Target: a transverse strain of -0.29 % for CdTe (zinc blende), within 0.05 %. The setting varied is strain along [110] under uniaxial stress, and each run uses MACE-MPA-0 in MACE 0.3.16. Calculations are restricted to -1.6, -0.8, +0.8 and +1.6 %, with no values in between.

Starting at +1.6 % gives -0.55 %. The value so far is too low. Since a crystal that is stretched in one direction usually shrinks across it, the next setting is -0.8 %, which gives 0.26 %. By a linear estimate the target lies at about +0.83 %. The nearest setting is +0.8 %, and it returns -0.27 %. This is within the tolerance, so the search ends.

The complete set of runs, listed in the order performed, is as follows.

\begin{tabular}{lr}
\hline
strain (\%) & transverse strain (\%) \\
\hline
1.6 & -0.55 \\
-0.8 & 0.26 \\
0.8 & -0.27 \\
\hline
\end{tabular}